## Finding the strain along [0001] under uniaxial stress that gives Mg2ZnO3 (P-3m1) its wanted band gap

For Mg2ZnO3 (P-3m1), we search for the strain along [0001] under uniaxial stress that brings the band gap to 3.93 eV, within 0.01 eV. Each run uses r2SCAN in the unnamed code. The available runs use -1.5, -1, -0.5 and 0 %, and nothing lies in between.

A first run at 0 % returns 3.90 eV.

The search starts at the end of the available range, but the value there is too low. As a result, every remaining candidate lies on one side, and -0.5 % comes next. It yields 3.93 eV.

The search ends here, since the result matches 3.93 eV within the tolerance.